How we picked a crystal by its quasiparticle mass enhancement from crystals that contain copper

The question was which of 12 crystals that contain copper had a quasiparticle mass enhancement of 1.27, within 0.02. We calculated the quasiparticle mass enhancement one candidate at a time, with PBEsol+DMFT in w2dynamics 1.1.5 on the bands of Quantum ESPRESSO 7.5. We did not relax the structures in these runs. That had been done beforehand with r2SCAN. DMFT describes the paramagnet at 600 K. From earlier calculations we already had the maximum instantaneous d-shell moment of each candidate, listed below.

| candidate | structure | max. instantaneous moment of a d shell (μB) |
|---|---|---|
| InNi2Cu | I4/mmm | 0.962 |
| NiCuAgSn | Pmmm | 0.935 |
| CoCu3 | Cu3Au type | 1.768 |
| NiCu3 | P6_3/mmc | 0.967 |
| GaCu2AgSe4 | I-42m | 0.268 |
| Cu8Ru | I4/mmm | 1.493 |
| Al2NiCu3O6 | C2/m | 1.835 |
| SrCuPbO3 | C2/c | 0.702 |
| ZnCuS2 | P3m1 | 0.326 |
| BaCuO2 | P4/mmm | 0.673 |
| AlCuPd2 | Heusler | 0.661 |
| ZrNi4Cu | F-43m | 1.013 |

Among crystals that contain copper, earlier results showed a larger maximum instantaneous d-shell moment mostly going with a larger quasiparticle mass enhancement, and that guided which candidate we picked.

We picked BaCuO2 to start with, and it came out at 1.22.

Since the result was below the target, we moved to a larger maximum instantaneous d-shell moment and took SrCuPbO3 (0.702 μB), which gave 1.27.

So this was the crystal we had been looking for.